# Search over share of Rb replaced by K for a target density in RbNaTe (half-Heusler)

At what share of Rb replaced by K does the density of RbNaTe (half-Heusler) come to 2.865 g/cm³, within 0.020 g/cm³? To answer this, we carried out SevenNet-0+D3(BJ) calculations with SevenNet. Only the settings 0, 25, 75 and 100 % are accessible in these calculations.

The search begins at 100 %, with a result of 2.770 g/cm³.

Because the first run was made at an extreme setting and its value came out too low, the search can move in one direction only. With 25 %, the result is 3.068 g/cm³.

A straight line through the last two runs reaches the target at about 76 %. The nearest available setting is 75 %, which gives 2.874 g/cm³.

The result falls within the tolerance, which completes the search after three runs.